Which of 12 crystals of space group R-3m has a maximum zone-centre phonon frequency without LO shift of 547.8 cm⁻¹, within 20.0 cm⁻¹? The maximum zone-centre phonon frequency without LO shift is calculated with PET-OMAD-S in UPET, one candidate at a time. The candidates are listed below together with their known mean atomic mass.

```
candidate  mean atomic mass (u)
ZnPbSe2                  107.63
YZrN2                     52.04
CaHgO2                    68.17
InHg                     157.70
CuRu                      82.31
AuPd4                    124.53
CsScSe2                   83.95
RuWN2                     78.23
YInN2                     57.94
Ni3O2                     41.62
NbAuN2                    79.47
CsLaSe2                  107.44
```

Among crystals of space group R-3m, those with a higher mean atomic mass have mostly been found to have a lower maximum zone-centre phonon frequency without LO shift. The choice is guided accordingly.

The search is begun with CsLaSe2, for which 139.3 cm⁻¹ is obtained.

The value falls short of the target. Next, YZrN2 is chosen for its lower mean atomic mass (52.04 u), and 545.3 cm⁻¹ is obtained.

The search is ended here, since this crystal is the one sought. It was found after two runs.